The task is to find, among 10 films that contain selenium, one with an electron affinity of 4.35 eV, give or take 0.04 eV. Each candidate is calculated in turn with r2SCAN in VASP 6.6.1. Before these calculations, the structures had already been relaxed with PBE.

The following table shows the band gap of each candidate. These values come from earlier calculations.

| candidate | crystal structure | film | band gap (eV) |
|---|---|---|---|
| SnPb4Se5(100) | I4/mmm | 4.4 Å | 1.615 |
| Zn2SeS(11-20) | R3m | 7.9 Å | 2.601 |
| SnPbSe2(11-20) | R-3m | 8.7 Å | 1.109 |
| Pd2TeSe3(100) | P2_1 | 18.2 Å | 0.565 |
| ZnCd2SeS2(11-20) | P3m1 | 8.3 Å | 2.104 |
| Sn4PbSe5(100) | I4/mmm | 4.3 Å | 1.475 |
| Pb3TeSeS(11-20) | P3m1 | 4.4 Å | 1.817 |
| GeSe2(010) | Fdd2 | 22.1 Å | 1.365 |
| La2Se2S(11-20) | P-6m2 | 9.3 Å | 1.549 |
| Bi2Se3(100) | Pnma | 11.7 Å | 1.276 |

For films that contain selenium, the band gap and the electron affinity tend to move in opposite directions. Earlier results show that a larger band gap mostly means a smaller electron affinity. The search follows that hint.

1. The search opens with Zn2SeS(11-20). Its electron affinity is 3.60 eV.
2. That is too low, so the next candidate should have a smaller band gap. The choice is Pb3TeSeS(11-20), whose band gap is 1.817 eV. It gives 3.22 eV.
3. The result for Pb3TeSeS(11-20) moved away from the target, against the rule of thumb. So the band gap is not all that counts. The search goes on. Because the result is too low, we choose SnPbSe2(11-20), whose band gap of 1.109 eV is smaller. Its result is 3.62 eV.
4. The result falls short. We turn to a crystal with a smaller band gap: Pd2TeSe3(100), at 0.565 eV. Its result is 4.34 eV.

This crystal is the one the search was looking for.